# Finding the biaxial strain in the (001) plane that gives LiLaSb2 (P4/nmm) the right volume per atom

This search looks for the biaxial strain in the (001) plane that brings the volume per atom of LiLaSb2 (P4/nmm) to 25.369 Å³, to within 0.020 Å³, using PBEsol in VASP 6.6.1. Because runs can only be performed at -2.25, -1.5, -0.75 and 0 %, the question comes down to choosing among these settings.

At 0 %, the opening run comes out at 25.598 Å³. So far the result is too high. Physics offers a guide here: stretching a crystal usually gives it more volume. Following that hint, the next run uses -0.75 % and yields 25.509 Å³. Fitting a straight line to the last two points puts the target near -1.93 %. At -2.25 %, the nearest setting available, the result is 25.190 Å³. On a linear estimate, the target lies at about -1.41 %. The nearest setting that can be used is -1.5 %, and it gives 25.364 Å³. This is within the tolerance of the target value, so no further runs are needed.

The table below lists every run described above, in the order in which it was carried out.

| strain (%) | volume per atom (Å³) |
|---|---|
| 0 | 25.598 |
| -0.75 | 25.509 |
| -2.25 | 25.190 |
| -1.5 | 25.364 |